Screening crystals that contain magnesium for a target volume per atom

Which of 10 crystals that contain magnesium has a volume per atom of 13.1 Å³, within 0.6 Å³? To answer this, the volume per atom of one candidate after another is calculated with PBE in GPAW.

The mean atomic mass is already known for each candidate and is listed in the following table.

| candidate | structure | mean atomic mass (u) |
|---|---|---|
| MgTiO3 | P4mm | 24 |
| MgTiO3 | I4/mcm | 24 |
| MgZn3TeSe2S | Pm | 67 |
| MgTe | rock salt | 76 |
| LiMgCdPd | F-43m | 63 |
| MgZnTe2 | Pmn2_1 | 86 |
| NaMgSb | P4/nmm | 56 |
| MgZnCdS3 | P3m1 | 50 |
| SrMgF4 | Cmc2_1 | 31 |
| Li4Mg8GaAg3 | Pm-3m | 38 |

Among crystals that contain magnesium, a higher mean atomic mass has mostly gone together with a larger volume per atom in earlier results, and the search uses this as a guide.

For Li4Mg8GaAg3, the first candidate, the result is 18.6 Å³. Since the last result is too high, MgTiO3 (P4mm) is chosen next for its lower mean atomic mass of 24 u. The calculation gives 12.9 Å³. Its result matches the target of 13.1 Å³ within the tolerance, so the search stops after two runs with this crystal.